The question is at which share of Co replaced by Au the distance to the site's neighbours of Co (hcp) comes to 2.445 Å, within 0.005 Å. It is settled by PBEsol calculations run in VASP. We can run at 0, 2.78, 4.17 and 6.25 %, nothing in between.

First run at 6.25 % gives 2.539 Å. Since the first run was at the end of the range and already came out too high, the search can move in one direction only. 2.78 % gives 2.526 Å. The last step went the right way but not far enough, so the next run is at 0 %, further on. It gives 2.445 Å. Target reached within the tolerance after three runs, so no further runs are needed.